At what biaxial strain in the (0001) plane does the volume per atom of CsAg3O2 (P-3m1) come to 27.26 Å³, to within 0.05 Å³? I looked for it with PBE, run in Quantum ESPRESSO 7.5. Any run would have to use one of -1.6, -0.8, 0, +0.8 and +1.6 %.

I started at 0 %. That gives 27.71 Å³. The current value is too high. The relevant fact here is that stretching a crystal usually gives it more volume. Following it, the next setting is -0.8 %. That run gives 27.46 Å³. Drawing a straight line through the last two points puts the target near -1.44 %. The nearest setting I can use is -1.6 %. It gives 27.23 Å³. That result meets the target within the tolerance. No further runs are needed.